The target is a lattice parameter a of 3.8162 Å for YCuSeO (P4/nmm). A deviation of up to 0.0030 Å is acceptable. We change the share of Se replaced by S and calculate with PBEsol in the unnamed plane-wave code. Only the following settings can be chosen for a run: 0, 25, 50, 75 and 100 %.

The first run is at 25 %. It gives 3.8308 Å.

The target is lower than this. With only one run, the direction is unknown. So we also calculate at 50 %, which yields 3.8176 Å. This value lies within the tolerance. The search ends after two runs.